### Tuning the lattice parameter a of Ga4GeSb2Te (I-42m) by share of Ga replaced by Al

Using the unnamed code with PBEsol, I looked for the share of Ga replaced by Al at which the lattice parameter a of Ga4GeSb2Te (I-42m) came to 6.0499 Å, allowing a deviation of 0.0020 Å. Only the settings 0, 25, 50, 75 and 100 % were available for runs, so I could not check anything in between.

At 25 %, the first result was 6.0399 Å. The value was below the target, but a single run gave no direction, so I tried 75 % as well. That gave 6.0581 Å.

The last two runs, joined by a straight line, pointed to about 52 %. The closest setting I could use was 50 %, and it gave 6.0491 Å. That matched the target of 6.0499 Å within the tolerance, so I stopped.